Which of 9 crystals that contain zinc has an effective electron mass of 0.156 mₑ, within 0.005 mₑ? Candidates are calculated one at a time with LDA in SIESTA 5.4.2. Relaxation of the structures was done separately, with HSE06, ahead of these runs.

Previous calculations give these band gaps for the candidates.

```
candidate	band gap (eV)
ZnAlNO (Pmc2_1)	2.2
Zn3TeS2 (Cmc2_1)	1.7
MgZnSe2 (R3m)	1.6
ZnGeO3 (R-3)	2.5
ZnS (P6_3mc)	2.0
Zn6TeS5 (P31m)	1.7
Zn6Te5S (P31m)	1.0
ZnGa2CdCu2S6 (P1)	0.5
Zn2Cd2SeS3 (R3m)	1.1
```

Among crystals that contain zinc, a larger band gap has mostly gone with a larger effective electron mass in earlier results, so the choice is made with that in mind.

Starting with Zn2Cd2SeS3, the result is 0.111 mₑ. With the value too low, MgZnSe2 comes next for its larger band gap of 1.6 eV, and it gives 0.124 mₑ. The result lies below the target, so the search moves to a larger band gap. Zn3TeS2, at 1.7 eV, gives 0.129 mₑ. Too low. Next is ZnS, which has a larger band gap (2.0 eV), giving 0.160 mₑ. That matches the target within tolerance, and the search ends with this crystal.